## Share of Pb replaced by Sn and the formation energy of Pb4TeSe2S (Pmmm): locating a target value

Exercise: at which share of Pb replaced by Sn does the formation energy of Pb4TeSe2S (Pmmm) reach -0.5100 eV/atom, within 0.0060 eV/atom? We answer this with calculations using PET-OMat-S in UPET. The runs can be done at 0, 25, 50, 75 and 100 %. No other settings are possible.

The first run is at 100 %. It gives -0.3819 eV/atom. Step 2. The value from the first run is too high. That run used an end setting, so all remaining settings lie on one side of it. We take 50 % next. The result is -0.4372 eV/atom. Right direction, not far enough. Next is 25 %, which gives -0.4773 eV/atom. A straight line through the last two runs reaches the target at about 5 %. The nearest setting available is 0 %. It gives -0.5073 eV/atom. That is within the tolerance, and no further run is needed.